## Search over strain along [100] under uniaxial stress for a given volume per atom of W5Si7Ge3 (Fmm2)

The aim of this series of runs is to find the strain along [100] under uniaxial stress at which the volume per atom of W5Si7Ge3 (Fmm2) reaches 14.41 Å³, within 0.02 Å³. Each run is a PBE calculation in VASP 6.6.1. Runs can be carried out at -2, -1, 0, +1 and +2 % and at no other settings.

A first calculation at 0 % returns 14.20 Å³. The result up to here was too low. Given that stretching a crystal usually gives it more volume, the appropriate next setting was +2 %, and it gave 14.41 Å³. This meets the target of 14.41 Å³ within the tolerance, and the search stopped after two runs in total.